Which of 15 crystals of space group P3m1 has a maximum zone-centre phonon frequency without LO shift of 780 cm⁻¹, within 20 cm⁻¹? Candidates are calculated one at a time with PET-MAD-S 1.6 using UPET 0.3.1. Previously calculated values of the bulk modulus are shown below. Each row is one candidate.

```
candidate    bulk modulus (GPa)
AlIn2As2N                  75.3
Si11Sn                     81.6
GePbC2                    131.3
AlIn2Sb2P                  51.5
Ta2Nb2CN3                 265.6
SiSnC                     107.8
Al3In3Sb5P                 49.8
BaZn2TeC                   56.2
In6AsP5                    63.3
Ge2Pb9C                    35.5
Mg2Hg4Te3S3                46.0
Al3AsPN                    94.7
Al2Ga3BiN6                166.0
SiSn2C5                   154.7
Zn2HgTe2Se                 46.3
```

Among crystals of space group P3m1, a higher bulk modulus usually goes with a higher maximum zone-centre phonon frequency without LO shift. The search uses this to pick the next candidate.

First, Mg2Hg4Te3S3 is calculated. It gives 347 cm⁻¹.

This is too low. So a crystal with a higher bulk modulus is next: Al2Ga3BiN6, with 166.0 GPa. It gives 783 cm⁻¹.

The result is within the tolerance of the target. This crystal is the answer, found after two runs.